At which strain along [0001] under uniaxial stress does the volume per atom of NbAl5 (P6_322) come to 16.470 Å³, within 0.008 Å³? Calculations with PBE in the unnamed plane-wave code are used to answer this. Results can be obtained for -1.6, -0.8, 0, +0.8 and +1.6 %, and for no setting in between or beyond.

At 0 %, the first calculation gives 16.375 Å³.

The last result is too low. Given that stretching a crystal usually gives it more volume, the search moves to +1.6 %. This setting yields 16.468 Å³.

This run is within the tolerance. No further settings are tried.